### Finding the biaxial strain in the (001) plane at which BaSr2Sn3O9 (P4/mmm) reaches a given band gap

At what biaxial strain in the (001) plane does the band gap of BaSr2Sn3O9 (P4/mmm) reach 0.57 eV, to within 0.05 eV? We answer this with calculations using PBEsol in VASP. Only the settings -3, -1.5, 0, +1.5 and +3 % are open to calculation, so the search proceeds over this list alone.

Starting at 0 %, we find 1.10 eV. That lies too high, but with only one result we cannot yet tell which way to move. A second run at -1.5 % gives 1.36 eV. The straight line through the two latest runs meets the target at about +3.1 %. Taking the nearest available setting, +3 %, we find 0.60 eV. This falls within the tolerance, and with it the search ends after three runs in all.